I am searching for the strain along [001] under uniaxial stress that brings the transverse strain of AlGa4Sb3AsP (Cm) to 0.48 %, within 0.06 %. Each run is a PET-MAD-S 1.6+D3(BJ) calculation in UPET 0.3.1. I can only run the calculations at -3, -1.5, +1.5 and +3 %.

Starting at +1.5 %, I get -0.28 %.
Result is too low. From physics, a crystal that is stretched in one direction usually shrinks across it. Next I ran -1.5 %, and it gave 0.30 %.
The linear estimate from the last two runs is about -2.4 %. I used -3 %, the closest setting, and got 0.61 %.
No setting hits the target. -3 % and -1.5 % are neighbours, and 0.48 % lies between their results, but neither is within tolerance. The closest is -3 % with 0.61 %. A straight line between the two reaches 0.48 % at about -2.4 %.

Here are all the runs described above, in the order I made them.

| strain (%) | transverse strain (%) |
|---|---|
| 1.5 | -0.28 |
| -1.5 | 0.30 |
| -3 | 0.61 |